## Identifying a crystal with a given maximum zone-centre phonon frequency without LO shift among crystals that contain tantalum

Using PET-OMat-S in UPET, we calculated the maximum zone-centre phonon frequency without LO shift for one candidate at a time in order to find which of 12 crystals that contain tantalum reaches 849 cm⁻¹ within 20 cm⁻¹.

Values of mean nearest-neighbour distance for each candidate, taken from earlier calculations, are listed below.

```
candidate           mean nearest-neighbour distance (Å)
ZrHfTaN3 (P2_1/m)                                 2.225
Ta8Cr (I4/mmm)                                    2.787
TaCrAl10 (P312)                                   2.737
Ta2Nb2VN5 (P-6m2)                                 2.200
Ta2NbMnO8 (Imm2)                                  2.004
TaNbWMo3 (Cmm2)                                   2.754
NaLaTaFeO6 (F-43m)                                2.111
TaVN2 (Imm2)                                      2.141
ZrTiTa2Si4 (Pmmm)                                 2.611
TaSi2Ge2C (Imm2)                                  2.178
TaV4CrO12 (Cmmm)                                  1.941
TaMnAlRh (F-43m)                                  2.640
```

In previous work on crystals that contain tantalum, crystals with a larger mean nearest-neighbour distance were found for the most part to have a lower maximum zone-centre phonon frequency without LO shift. This observation informed the order in which candidates were examined.

We began with Ta8Cr, for which the maximum zone-centre phonon frequency without LO shift was calculated to be 188 cm⁻¹. To raise the value, a candidate with a smaller mean nearest-neighbour distance was selected. TaV4CrO12, with 1.941 Å, gave 829 cm⁻¹. As the value lies within the tolerance, this is the crystal sought, found after two runs.